Finding the biaxial strain in the (0001) plane that gives NbSi5C6 (P3m1) a chosen mean nearest-neighbour distance

At which biaxial strain in the (0001) plane does the mean nearest-neighbour distance of NbSi5C6 (P3m1) come to 1.9162 Å, within 0.0010 Å? We determine this with PBEsol in the unnamed code. The available settings are -1.6, -0.8, 0, +0.8 and +1.6 %, and no others.

The search begins at 0 %, where the result is 1.9057 Å. So far the result is too low, and stretching a crystal usually moves its atoms apart. The search therefore continues with +1.6 % and obtains 1.9163 Å. This is close enough to the target of 1.9162 Å, which ends the search after two runs.